## Which strain along [001] under uniaxial stress brings the uniaxial stress of MnCo2Pb (Heusler) to a set value?

For MnCo2Pb (Heusler), find the strain along [001] under uniaxial stress that gives a uniaxial stress of 1.71 GPa, to within 0.20 GPa. You compute each setting with PBEsol in VASP. You can run the calculation only at -1.5, -0.75, +0.75 and +1.5 %.

The first run, at -1.5 %, gives -1.77 GPa.
The current value is too low. From physics we know that more stretching needs more tensile stress, so -0.75 % is the sensible next choice. It yields -0.88 GPa.
A straight line through the last two runs reaches the target at about +1.43 %. The nearest available setting is +1.5 %, which gives 1.58 GPa.
That meets the target within the tolerance. The search ends here, after three runs.